### Finding the share of Ge replaced by C that gives Si5Ge6Sn (Pm) a target transverse speed of sound

We want to find the share of Ge replaced by C at which Si5Ge6Sn (Pm) has a transverse speed of sound of 3.325 km/s, to within 0.100 km/s, using PET-MAD-S 1.6 in UPET 0.3.1. The calculations can only be carried out at 16.7, 66.7, 83.3 and 100 %, so the answer has to come from among these settings.

The search begins at 66.7 %, where the value is 4.061 km/s. Because the result is too high and the trend is not yet known, a second calculation follows at 83.3 %, with 5.399 km/s. That moved away from the target, so we turn around and try 16.7 %, which yields 3.305 km/s. The result is within the tolerance, which completes the search after three runs.